Debye temperature across crystals of space group R3m and choice of a crystal with the wanted value

The aim is to identify, among 11 crystals of space group R3m, one with a Debye temperature of 529.4 K (within 20.0 K), calculating candidates one after another with PBEsol in the unnamed plane-wave code.

For reference, the table below lists the mean nearest-neighbour distance of all candidates, taken from earlier calculations.

| candidate | mean nearest-neighbour distance (Å) |
|---|---|
| Nb3CN | 2.1686 |
| GaCuTe2 | 2.5465 |
| Zn4CdTeSe4 | 2.4823 |
| ZnInAsSe | 2.4857 |
| TaWMoC2 | 2.1341 |
| ZnSiN2 | 1.7771 |
| AlGa4N5 | 1.9290 |
| MgGaInO4 | 1.9872 |
| ZnCd4Te3Se2 | 2.6447 |
| Ti7NbC4 | 2.0907 |
| Al3Ga2AsP4 | 2.3717 |

Among crystals of space group R3m, a larger mean nearest-neighbour distance has mostly gone with a lower Debye temperature in earlier results, and the choice of candidates follows this trend.

Calculation starts with Al3Ga2AsP4, which gives 449.7 K. Since the value falls short, a candidate with a smaller mean nearest-neighbour distance comes next. That is Nb3CN (2.1686 Å), which gives 546.3 K. The search thus ends with this crystal, which meets the target within the tolerance.